Pressure required for a target mean nearest-neighbour distance of CuGeO2 (P4/nmm)

At which pressure does the mean nearest-neighbour distance of CuGeO2 (P4/nmm) reach 2.0134 Å, within 0.0010 Å? Calculations with r2SCAN in the unnamed plane-wave code answer this. Settings other than 0, 2.5, 5 and 7.5 GPa are not available.

At 7.5 GPa, the first result is 1.9851 Å. The value so far is too low. Since pressure usually brings the atoms closer together, the next setting is 2.5 GPa, which gives 2.0032 Å. A straight line through the last two runs reaches the target at about −0.3 GPa. The nearest available setting, 0 GPa, gives 2.0127 Å. The result is within the tolerance, so the search stops here, after three runs.

The table lists every run above in the order in which it was made.

| pressure (GPa) | mean nearest-neighbour distance (Å) |
|---|---|
| 7.5 | 1.9851 |
| 2.5 | 2.0032 |
| 0 | 2.0127 |